For GaP (zinc blende), the question is which share of P replaced by Bi brings the lattice parameter a to 5.487 Å, within 0.006 Å. Runs with PBEsol in the unnamed plane-wave code settle it. For this question the available settings are 0, 3.7, 6.25 and 12.5 %, and the answer must be drawn from among them.

At 3.7 %, the starting point, the result is 5.470 Å. Too low, then. To learn which way the value moves, a second run is made at 0 %, yielding 5.439 Å. A straight line through the last two points meets the target at about 5.7 %. The nearest available setting, 6.25 %, yields 5.489 Å. With this result inside the tolerance, the search is complete. It took three runs.